This section looks for the share of Cl replaced by Br that brings the band gap of SrCaCl4 (R-3m) to 5.66 eV within 0.05 eV. Each run is an SCAN calculation in VASP 6.6.1. Before running these calculations, we relaxed all structures with PBE. The settings we are able to run are 0, 25, 50, 75 and 100 %, and no others.

Starting at 50 %, we obtain 5.14 eV. Since the value is too low and one run gives no direction, we try 75 % next, which gives 4.91 eV.

Wrong direction. The next setting, 25 %, lies on the other side and gives 5.43 eV. From the last two runs, a linear estimate puts the target at roughly 3 %. We run at 0 %, as close as we can get, and obtain 5.65 eV. That is close enough to 5.66 eV, and the search ends after four runs.

The following table gives each run mentioned so far, in the order in which it was made.

```
share replaced (%),band gap (eV)
50,5.14
75,4.91
25,5.43
0,5.65
```